Which of 13 crystals that contain sulfur has a band gap of 4.89 eV, within 0.10 eV? The band gap is calculated with G0W0@HSE06 in VASP 6.6.1, one candidate at a time. The crystal structures had been relaxed with r2SCAN before these calculations. The candidates and their known mean atomic mass are as follows.

\begin{tabular}{lr}
\hline
candidate & mean atomic mass (u) \\
\hline
ZnS (zinc blende) & 49 \\
MgAg2SnS4 (Ama2) & 61 \\
InAgS2 (R-3m) & 72 \\
CdS (zinc blende) & 72 \\
CdAg2SnS4 (Ama2) & 72 \\
AlGaTeS2 (Cc) & 58 \\
Ga2InAg3S6 (C2/m) & 64 \\
Zn2CdSeS2 (P3m1) & 64 \\
CdS (P6\_3mc) & 72 \\
SiS2 (I-42d) & 31 \\
Hf3SnS8 (P2) & 76 \\
KIrS2 (P-3m1) & 74 \\
Mg2GeSnS6 (R3) & 43 \\
\hline
\end{tabular}

Among crystals that contain sulfur, those with a higher mean atomic mass have mostly had a smaller band gap in earlier results, and the search uses this. For CdS (P6_3mc), the first candidate, the band gap is 2.40 eV. The value lies below the target, so SiS2 is chosen for its lower mean atomic mass, 31 u. It yields 4.86 eV. That is close enough to the target, and this crystal is the one looked for.